## Crystals that contain titanium with a chosen volume per atom

The aim is to find, among 10 crystals that contain titanium, a crystal whose volume per atom is 9.69 Å³, to within 0.20 Å³. Candidates are calculated one after the other using PBEsol in the unnamed code. For every candidate, the mean atomic mass is known in advance. Here it is:

| candidate | structure | mean atomic mass (u) |
|---|---|---|
| BaTiSe3 | P4mm | 84.4 |
| TiVN | P4/nmm | 37.6 |
| Ti3TaSi2Ge2 | Pmmm | 65.7 |
| TiN | NiAs type | 30.9 |
| ZrTiN2 | R-3m | 41.8 |
| ZrTiO4 | Pmmm | 33.8 |
| Ti3CrN4 | Pm-3m | 31.5 |
| Zr4TiSn3O16 | Pmm2 | 42.7 |
| TiNb2CN2 | Amm2 | 45.6 |
| Ti3TaCN3 | P-6m2 | 47.3 |

Among crystals that contain titanium, a higher mean atomic mass has mostly gone with a larger volume per atom in earlier results. That is a useful guide for picking the next candidate.

The search starts with ZrTiN2, which gives 10.55 Å³. To bring the value down, a crystal with a lower mean atomic mass is needed. ZrTiO4, with a mean atomic mass of 33.8 u, gives 11.58 Å³. With ZrTiO4, the result went the wrong way. The mean atomic mass alone does not decide the outcome, and the search carries on. Since the result is above the target, a crystal with a lower mean atomic mass comes next. TiN, at 30.9 u, gives 9.63 Å³. So this is the crystal in question, and the search stops after three runs.